The task is to find, among 10 crystals of space group I-42d that contain selenium, one with a heat capacity at 300 K of 20.4 J/(K·mol of atoms), within 0.1 J/(K·mol of atoms). Candidates are calculated one by one with PET-OMAD-S in UPET. Below are the candidates with their volume per atom, taken from earlier calculations.

```
candidate  volume per atom (Å³)
GaCuSe2                   21.48
Cd2TeSe                   31.05
AlCuSe2                   21.29
GaAgSe2                   24.31
AlAgSe2                   24.07
LiGaSe2                   23.01
LiTlSe2                   26.76
TlCuSe2                   25.09
InCuSe2                   24.09
Be2TeSe                   19.36
```

We rely on a trend seen in crystals of space group I-42d that contain selenium. There, the heat capacity at 300 K is mostly higher when the volume per atom is larger. The trend applies only to crystals of space group I-42d that contain selenium. The search begins with AlAgSe2. The result is 23.3 J/(K·mol of atoms). Too high. Next comes Be2TeSe, whose volume per atom is smaller at 19.36 Å³. Its result is 20.4 J/(K·mol of atoms). Its result lies within the tolerance of the target value, 20.4 J/(K·mol of atoms). This crystal is the one sought.